Which of 11 crystals of three elements has a longitudinal speed of sound of 6.596 km/s, within 0.090 km/s? The longitudinal speed of sound is calculated for one candidate at a time, with r2SCAN in the unnamed plane-wave code. The candidates and their known values of the mean atomic mass are given below.

| candidate | structure | mean atomic mass (u) |
|---|---|---|
| Al2NiPt5 | I4/mmm | 136.01 |
| Co3IrSi4 | R3 | 60.17 |
| AlInAs2 | I-42d | 72.91 |
| ZrSi3O8 | P2/m | 25.29 |
| TaInO4 | P2/c | 59.96 |
| AlGa2As3 | I-4m2 | 65.20 |
| ZrW3C4 | R-3m | 86.35 |
| GaAlP2 | P3m1 | 39.66 |
| AlBiO3 | cubic perovskite | 56.79 |
| Hf2SiC | P4/mmm | 99.27 |
| Yb4SeS3 | Pm-3m | 108.42 |

Among crystals of three elements, a higher mean atomic mass mostly goes with a lower longitudinal speed of sound, according to earlier results. The search uses this to choose the next candidate.

The first candidate is AlGa2As3, and its longitudinal speed of sound comes out as 5.348 km/s. The result lies below the target. The next candidate therefore has a lower mean atomic mass: GaAlP2, at 39.66 u, which gives 7.042 km/s. A linear estimate based on the last two results points to a mean atomic mass of about 46.38 u, and AlBiO3, the nearest remaining candidate at 56.79 u, yields 6.572 km/s. This crystal meets the target within the tolerance, which ends the search after three runs.